## A wanted density for Ta2ZnO6 (P4_2/mnm) by adjusting the biaxial strain in the (100) plane

The aim is the biaxial strain in the (100) plane at which Ta2ZnO6 (P4_2/mnm) has a density of 8.052 g/cm³, to within 0.005 g/cm³. Calculations use MACE-MPA-0 in MACE. The choice is limited to 0, +0.5, +1 and +1.5 %, since calculations are possible at these settings and at no others.

First, 0 %: the run gives 8.121 g/cm³. It is known that stretching a crystal usually lowers its density. Because the current value is too high, the next run used +0.5 % and obtained 8.088 g/cm³.

A straight line through the last two runs reaches the target at about +1.05 %. The nearest available setting, +1 %, gives 8.055 g/cm³. Since the result is within the tolerance, the search ends.